We seek, among 10 sheets that contain tellurium, a crystal with an interlayer binding energy of 0.297 J/m² to within 0.010 J/m². Each candidate is calculated in turn with PET-OMat-S+D3(BJ), using UPET 0.3.1.

Earlier calculations provide the layer spacing for every candidate, as collected below.

```
candidate,form,layer spacing (Å)
MnBi2Te4,"turned 180°, Te over Te",14.55
GaInTeS,"turned 180°, S over Te",8.87
BiSbTeSe2,"parallel, Se over Te",9.66
MoTeS,"parallel, Te over Mo",6.41
Al2TeSe,"parallel, Se over Al",8.28
Bi2TeSe2,"turned 180°, Se over Bi",9.92
WTeSe,"parallel, Te over a hollow",6.65
BiAsTeSe2,"parallel, Te over Se",10.49
ZnSnTe2,"parallel, Te over a hollow",8.17
Sb2Te2Se,"parallel, Se over a deeper Te",9.78
```

Earlier results for sheets that contain tellurium show that those with a larger layer spacing mostly have a lower interlayer binding energy. This guides the choice among the candidates. We begin with ZnSnTe2, for which the calculation gives 0.372 J/m². Being too high, this points towards a larger layer spacing. The candidate BiSbTeSe2, with a layer spacing of 9.66 Å, gives 0.358 J/m². Since the result exceeds the target, we turn to a larger layer spacing and take BiAsTeSe2, with 10.49 Å, which gives 0.216 J/m². Taking the last two results as lying on a straight line, one expects the target near a layer spacing of 10.02 Å. We therefore calculate Bi2TeSe2, whose layer spacing of 9.92 Å is the closest left, and obtain 0.332 J/m². Taken together, the results so far and the rule that guided the search place the wanted crystal at a layer spacing between 9.92 Å and 10.49 Å. None of the candidates not yet computed falls within that interval, so the search ends here without a match. The closest result was that of Bi2TeSe2, at 0.332 J/m².